MoSeS (P6_3mc) with the biaxial strain in the (0001) plane varied to match a required maximum zone-centre phonon frequency without LO shift

For MoSeS (P6_3mc), the question was which biaxial strain in the (0001) plane would bring the maximum zone-centre phonon frequency without LO shift to 432.6 cm⁻¹, within 0.7 cm⁻¹. Runs with PBE+D3(BJ) in GPAW were made to settle it. Runs could be carried out only at 0, +0.8, +1.6 and +2.4 %, so the search was restricted to these settings.

The first run, at +2.4 %, gave 427.8 cm⁻¹.

With the first run at the end of the available range and its result too low, every remaining candidate lay on one side. We took +1.6 % next and obtained 431.3 cm⁻¹.

Since the last step had not gone far enough, we continued to 0 %, which gave 438.0 cm⁻¹.

The runs at 0 % and +1.6 % fell on either side of the target. A run at +0.8 %, between them, gave 434.9 cm⁻¹.

We found that the target of 432.6 cm⁻¹ fell between the results for +0.8 % and +1.6 %, which were adjacent settings. Neither was within the tolerance. The best available setting was therefore +1.6 %, with 431.3 cm⁻¹, and a straight line between the two results suggested about +1.31 %.